This section searches 12 films that contain arsenic for one whose ionisation energy equals 5.42 eV, allowing a deviation of 0.04 eV. Each candidate is calculated separately in GPAW with PBE0@PBE. Structural relaxation had been carried out beforehand with PBEsol, and the resulting structures were used without further change.

For each candidate, the band gap has been determined in previous calculations, as summarised in the table below.

```json
[
  {"candidate": "GaIn2As2P(010)", "crystal structure": "Cm", "film": "6.2 Å", "band gap (eV)": 1.703},
  {"candidate": "Ga3SbAs2(100)", "crystal structure": "Imm2", "film": "4.1 Å", "band gap (eV)": 2.715},
  {"candidate": "Al2GaAs3(11-20)", "crystal structure": "P3m1", "film": "8.0 Å", "band gap (eV)": 2.366},
  {"candidate": "In2AsN(110)", "crystal structure": "–", "film": "9 Å, N at the surface", "band gap (eV)": 0.657},
  {"candidate": "In2AsP(110)", "crystal structure": "–", "film": "9 Å, P at the surface", "band gap (eV)": 2.131},
  {"candidate": "Al2SbAs(110)", "crystal structure": "–", "film": "8 Å, Sb at the surface", "band gap (eV)": 1.666},
  {"candidate": "AgAsO2(001)", "crystal structure": "C2", "film": "18.9 Å", "band gap (eV)": 4.237},
  {"candidate": "Al2GaAs2P(11-20)", "crystal structure": "P3m1", "film": "7.9 Å", "band gap (eV)": 2.440},
  {"candidate": "Ga3SbAsP(010)", "crystal structure": "Cm", "film": "8.1 Å", "band gap (eV)": 2.221},
  {"candidate": "Cd2As2O7(110)", "crystal structure": "–", "film": "11 Å, O at the surface", "band gap (eV)": 4.477},
  {"candidate": "Al2AsP(11-20)", "crystal structure": "R3m", "film": "7.9 Å", "band gap (eV)": 2.547},
  {"candidate": "Ga5SbAs4(100)", "crystal structure": "Imm2", "film": "8.1 Å", "band gap (eV)": 2.149}
]
```

Among films that contain arsenic, a larger band gap has generally been found to accompany a higher ionisation energy in earlier results. The selection of candidates is guided accordingly. Starting with Al2GaAs2P(11-20), the calculated ionisation energy is 6.11 eV. Since the result exceeds the target, the next candidate is chosen with a smaller band gap. This is Al2SbAs(110), with a band gap of 1.666 eV, and its calculation yields 5.41 eV. The result matches the target of 5.42 eV within the tolerance, so this crystal is identified as the one sought.